Of 11 crystals that contain germanium, we looked for one with a density of 4.07 g/cm³ to within 0.20 g/cm³, calculating the density with PBE in VASP for one candidate at a time.

The mean atomic mass was already known for each candidate and is listed below.

\begin{tabular}{lr}
\hline
candidate & mean atomic mass (u) \\
\hline
Mn2CoCuGeSn (P-6m2) & 70.62 \\
Li8GePbO8 (Amm2) & 25.74 \\
NiPtGe2 (P2\_1/m) & 99.76 \\
Si3Ge3C2 (R3m) & 40.77 \\
Si3Ge (Cc) & 39.22 \\
Si2GeSnO8 (Cmm2) & 31.29 \\
ZrTiGe2 (Pmmn) & 71.09 \\
Si5GeSn2 (Pm) & 56.31 \\
CoNiSi2Ge2 (P4mm) & 53.18 \\
GeSn3 (P-4m2) & 107.19 \\
Hf2SiGeO8 (Immm) & 48.81 \\
\hline
\end{tabular}

In earlier results for crystals that contain germanium, the density was mostly higher when the mean atomic mass was higher. The candidates were chosen with this in mind.

We started with GeSn3, which gave 5.34 g/cm³. To bring the value down, we picked NiPtGe2, with a lower mean atomic mass of 99.76 u, and obtained 10.79 g/cm³. For NiPtGe2, the value went the wrong way, which showed that the mean atomic mass was not the only factor. We carried on. Since the result was too high, we chose Li8GePbO8, with a lower mean atomic mass of 25.74 u. It gave 4.03 g/cm³. It met the target of 4.07 g/cm³, so no further crystals were examined.